### Tuning of YSc2N3 (Immm) toward a target lattice parameter b by means of the pressure

For YSc2N3 (Immm), the pressure is sought at which a lattice parameter b of 4.6356 Å is obtained, with a tolerance of 0.0030 Å. All runs were carried out with r2SCAN in VASP. The settings accessible to the calculations are restricted to 0, 2, 4, 6 and 8 GPa.

The initial run is performed at 0 GPa and gives 4.6676 Å. The last value was found to be too high. This points to the side of 4 GPa, because pressure usually shortens the lattice parameters, and a value of 4.6364 Å was obtained with that setting. The result therefore agrees with the target of 4.6356 Å within the tolerance, so no further runs were made. In total, two runs were required.